The goal is to find the pressure that brings the minimum direct gap of Ca2PI (R-3m) to 1.490 eV, with a tolerance of 0.020 eV. Each run is an optB88-vdW calculation in VASP. The available runs cover 0, 2, 4 and 8 GPa, and no other settings.

Our first run is at 0 GPa. The result is 1.893 eV. Our first run sat at the end of the range of settings, and its value came out too high. Only settings on one side remain, so we try 4 GPa next, which gives 1.669 eV. Fitting a straight line through the last two runs gives about 7.2 GPa for the target. The next run is therefore at 8 GPa, the nearest available setting, and gives 1.482 eV. That is close enough to the target of 1.490 eV, and we stop after three runs.

To keep track, every run mentioned above is listed here in the order in which it was made.

```json
[
  {"pressure (GPa)": 0, "minimum direct gap (eV)": 1.893},
  {"pressure (GPa)": 4, "minimum direct gap (eV)": 1.669},
  {"pressure (GPa)": 8, "minimum direct gap (eV)": 1.482}
]
```